## Band gap of HfNF (P-1) as a function of biaxial strain in the (001) plane

The aim is to find the biaxial strain in the (001) plane at which the band gap of HfNF (P-1) reaches 4.200 eV, within 0.006 eV. This is determined by calculations with HSE06@PBE in GPAW. Prior to these calculations, all structures were relaxed with PBE. Calculations are available only at the following settings: -1, 0, +1 and +2 %.

Starting at 0 %, the value obtained is 4.218 eV. The target has been exceeded. A second point is needed to determine the direction, so a run at +2 % follows, giving 4.100 eV. The target is enclosed by the runs at 0 % and +2 %. A calculation at +1 %, which lies between them, gives 4.187 eV. The target of 4.200 eV lies between the results for 0 % and +1 %, which are neighbouring settings, but neither result is within the tolerance. The closer of the two is +1 %, with 4.187 eV. Linear interpolation between the two results places the target at about +0.6 %.